In this exercise, the formation energy of 10 crystals of three elements is calculated one candidate at a time, using PBEsol in Quantum ESPRESSO, until one comes within 0.10 eV/atom of -0.91 eV/atom. The table below lists the mean nearest-neighbour distance of every candidate, taken from earlier calculations.

```
candidate,structure,mean nearest-neighbour distance (Å)
BaMoO4,I4_1/a,1.93
CaCo2S4,spinel,2.32
Cs6Cl4O,R-3c,3.05
ZnSiO3,Amm2,1.70
TaNbSb2,Imm2,2.77
NbCrN2,P-6m2,2.09
Ti3SnO8,P3m1,1.81
PtMoSi,half-Heusler,2.54
ScAlO3,I4/mcm,1.91
Y3ZnTl2,P-3m1,3.12
```

Among crystals of three elements, a larger mean nearest-neighbour distance has mostly gone with a higher formation energy in earlier results. This helps us decide which candidate to try.

Our first candidate, Y3ZnTl2, gives -0.42 eV/atom. Too high. A smaller mean nearest-neighbour distance should help, so TaNbSb2 is next, with a mean nearest-neighbour distance of 2.77 Å. It gives -0.11 eV/atom. Against expectation, the result for TaNbSb2 is further from the target. This shows that the mean nearest-neighbour distance alone does not determine the outcome. We continue the search. Since the value is too high, we try PtMoSi, whose mean nearest-neighbour distance is smaller at 2.54 Å. The result is 0.05 eV/atom. Contrary to the rule of thumb, PtMoSi takes us further from the target. Clearly the mean nearest-neighbour distance does not decide everything, but we carry on. To bring the value down, we pick a crystal with a smaller mean nearest-neighbour distance: NbCrN2, at 2.09 Å. This gives -0.89 eV/atom. As this falls within the tolerance, the search ends with this crystal, after four runs in total.